The biaxial strain in the (0001) plane is adjusted until the strain normal to the plane of Ti5V2C2N5 (R3m) lies within 0.2 % of -1.7 %. Each run uses PET-OMAD-S as implemented in UPET 0.3.1. Each calculation must use one of the settings -3, -1.5, +1.5 and +3 %. Settings outside this list are not available.

The initial setting is -1.5 %. It gives 1.2 %.

The last result was too high. The correction follows from the fact that a crystal that is stretched in a plane usually gets thinner across it. The next run was made at +3 %. This gave -2.4 %.

Following a straight line through the two latest results, the target should lie near +2.1 %. The run is made at +1.5 % and yields -1.2 %.

The target of -1.7 % is not reached within the tolerance by any available setting. It lies between the results for +1.5 % and +3 %, which are neighbours in the range. The result for +1.5 % is nearer, at -1.2 %. A linear estimate puts the target at about +2.1 %.